Finding the biaxial strain in the (001) plane that gives Ba3Ti2SnO9 (Cmmm) a desired in-plane stress

Calculations with MACE-MPA-0 in MACE 0.3.16 are used to determine the biaxial strain in the (001) plane at which Ba3Ti2SnO9 (Cmmm) reaches an in-plane stress of 5.42 GPa, allowing a deviation of 0.60 GPa. Calculations are available only at -2, -1, +1 and +2 %, so the answer can be given only in terms of these settings.

The search begins at +1 %, where the calculation yields 2.72 GPa.

The value obtained so far is too low, and since more stretching needs more tensile stress, the next run was placed at +2 %, which gave 5.13 GPa.

This lies within the tolerance of the target, and the search therefore ends here.